Which of the crystals of three elements has the wanted formation energy

Target: a formation energy of -1.54 eV/atom, within 0.08 eV/atom, among 10 crystals of three elements. Candidates are computed in turn with PBE+U in VASP. The volume per atom of every candidate is known from earlier calculations and listed below.

```
candidate  structure  volume per atom (Å³)
Eu2Ni2Sn      P4/mbm                  22.5
GdMnGe2         Immm                  18.7
In2Ni2O5        Cmcm                  13.2
V2HgO4        I4_1/a                  12.8
YNiF6       P4_2/mcm                  12.2
Nb2Ni3O8        C2/c                  11.3
Co2Te3O8        C2/c                  15.2
Na2EuIn4        Cmcm                  30.0
CaCr7O12        Im-3                  10.4
Gd3GaCo3        Cmcm                  19.5
```

The choice is guided by earlier results for crystals of three elements: a larger volume per atom has mostly come with a higher formation energy.

First up is Nb2Ni3O8, at -2.20 eV/atom. The result is too low. Next comes In2Ni2O5, whose volume per atom is larger (13.2 Å³). It gives -1.50 eV/atom. That matches the target of -1.54 eV/atom, so this is the crystal sought, found after two runs.